Question: which of these 15 crystals that contain lead reaches a band gap of 1.80 eV, within 0.07 eV? I answer it by calculating candidates one by one with rev-vdW-DF2 in VASP.

I start from the formation energies found in earlier calculations, listed here for each candidate.

```json
[
  {"candidate": "GaPbTe (R-3m)", "formation energy (eV/atom)": -0.0198},
  {"candidate": "HfPbSeC (P3m1)", "formation energy (eV/atom)": 0.0053},
  {"candidate": "PbPTe3 (R-3)", "formation energy (eV/atom)": -0.0577},
  {"candidate": "GeSnPb2C2 (P3m1)", "formation energy (eV/atom)": 1.0383},
  {"candidate": "FePb2N2 (I4/mmm)", "formation energy (eV/atom)": 0.5983},
  {"candidate": "CrPb2N2 (I4/mmm)", "formation energy (eV/atom)": 0.5312},
  {"candidate": "SnPb3I8 (P3m1)", "formation energy (eV/atom)": -0.9105},
  {"candidate": "ZnPb2O3 (P4mm)", "formation energy (eV/atom)": -1.1979},
  {"candidate": "ZnPbSe2 (P-6m2)", "formation energy (eV/atom)": -0.3705},
  {"candidate": "LaNbPb2O6 (Pmm2)", "formation energy (eV/atom)": -2.3779},
  {"candidate": "GePbCS (P3m1)", "formation energy (eV/atom)": 0.4037},
  {"candidate": "AlPt3Pb2I2 (Imm2)", "formation energy (eV/atom)": -0.2297},
  {"candidate": "Pb8Te2Se3S3 (Pm)", "formation energy (eV/atom)": -0.5238},
  {"candidate": "HgPb2I6 (P3m1)", "formation energy (eV/atom)": -0.7900},
  {"candidate": "Ge3Pb5O8 (Cm)", "formation energy (eV/atom)": -1.1907}
]
```

Earlier results for crystals that contain lead show that those with a higher formation energy mostly have a smaller band gap. I use this to choose the next candidate.

I start with HfPbSeC, whose band gap comes out as 0.00 eV.

Too low. I move to a lower formation energy and choose LaNbPb2O6 (-2.3779 eV/atom), which gives 1.81 eV.

The result for LaNbPb2O6, 1.81 eV, reaches the target of 1.80 eV after two runs in total.